The question here is at which strain along [110] under uniaxial stress the volume per atom of GaIn3P4 (P-43m) reaches 23.502 Å³, within 0.020 Å³. I answer it with calculations using PBEsol in Quantum ESPRESSO. The setup allows runs at -3.6, -2.4, -1.2 and 0 %, with no settings in between or beyond these.

I start at 0 %, which gives 23.909 Å³. The value so far is too high. Since stretching a crystal usually gives it more volume, the next run moves to -1.2 %, which gives 23.786 Å³.

The straight line through the two latest points crosses the target at roughly -4.0 %. At -3.6 %, the nearest setting, the value is 23.500 Å³. The result is within the tolerance, so no further runs are needed. The search took three runs in total.

Below is the full list of these runs, in the order in which they were run.

```
strain (%)  volume per atom (Å³)
0                         23.909
-1.2                      23.786
-3.6                      23.500
```